Which of the crystals that contain aluminium has the wanted shear modulus

Question: which of 12 crystals that contain aluminium has a shear modulus of 33.9 GPa, within 3.0 GPa? Shear modulus was calculated one candidate at a time with PBEsol in the unnamed plane-wave code. The volume per atom of each candidate is known from earlier calculations:

<table>
<tr><th>candidate</th><th>volume per atom (Å³)</th></tr>
<tr><td>AlFe2Sn (P-3m1)</td><td>13.06</td></tr>
<tr><td>TaAl5CuW (P4/mmm)</td><td>14.86</td></tr>
<tr><td>TiTa4Al18W (Cmmm)</td><td>15.42</td></tr>
<tr><td>ZnAlInO4 (Imma)</td><td>11.07</td></tr>
<tr><td>TiNbAl2 (I-4m2)</td><td>16.18</td></tr>
<tr><td>AlIn3N4 (R3m)</td><td>14.20</td></tr>
<tr><td>AlGa4Bi5 (Imm2)</td><td>31.80</td></tr>
<tr><td>Al2Se3 (Immm)</td><td>21.04</td></tr>
<tr><td>Al2CoCu (Cmme)</td><td>12.12</td></tr>
<tr><td>AlAgSiS4 (I-4)</td><td>21.36</td></tr>
<tr><td>ScAlBi2O6 (P-6m2)</td><td>13.65</td></tr>
<tr><td>TiAlCu2 (P4/mmm)</td><td>13.36</td></tr>
</table>

In crystals that contain aluminium, the volume per atom and shear modulus have mostly moved in opposite directions in earlier results: a larger volume per atom, a lower shear modulus. That is used to pick the next candidate.

1. Starting with AlIn3N4, the shear modulus comes out as 60.0 GPa.
2. Above target, so the next candidate has a larger volume per atom: Al2Se3 at 21.04 Å³. It gives 39.9 GPa.
3. A linear estimate through the last two runs gives about 23.08 Å³ in volume per atom. The closest candidate not yet run is AlAgSiS4, at 21.36 Å³. It gives 19.7 GPa.

Nothing found. Going by the data collected and the rule the search follows, the window for volume per atom is 21.04 Å³ to 21.36 Å³, and no remaining candidate sits inside it. The nearest value came from Al2Se3: 39.9 GPa.